# Adjustment of pressure to reach the required volume per atom of TiSnPb2O6 (Fm-3m)

For TiSnPb2O6 (Fm-3m), the pressure was sought at which the volume per atom equalled 12.804 Å³ to within 0.020 Å³. All runs used SevenNet-0+D3(BJ) in SevenNet. Runs were restricted to 0, 1.5, 3, 4.5 and 6 GPa.

The first run, at 0 GPa, gave 13.030 Å³.

The last result was too high. The next setting, 1.5 GPa, was chosen on the side indicated by the fact that pressure lowers the volume per atom. It gave 12.918 Å³.

A linear estimate from the last two results put the target at about 3.0 GPa. The run was made at 3 GPa, the closest setting, and gave 12.809 Å³.

The tolerance was met, and the search ended here.